This search determines the shear strain between [1-100] and [0001] that brings the Fermi velocity of TaNbCN (R3m) to 8.043 ×10⁵ m/s, within 0.010 ×10⁵ m/s. Calculations use r2SCAN and are performed in the unnamed code. Runs are available only at the following settings: 0, +2.25, +4.5 and +6.75 %.

Run 1, at 0 %: 8.185 ×10⁵ m/s. The initial run, at the outermost available setting, gave a value that is too high. One side of the range is left. +2.25 % is tried next and yields 8.136 ×10⁵ m/s. A straight line through the last two runs reaches the target at about +6.5 %. The nearest available setting is +6.75 %, which gives 7.930 ×10⁵ m/s. From a linear estimate the target lies at about +4.3 %. At +4.5 %, the nearest available setting, the value is 8.041 ×10⁵ m/s. This is within the tolerance, and the search ends.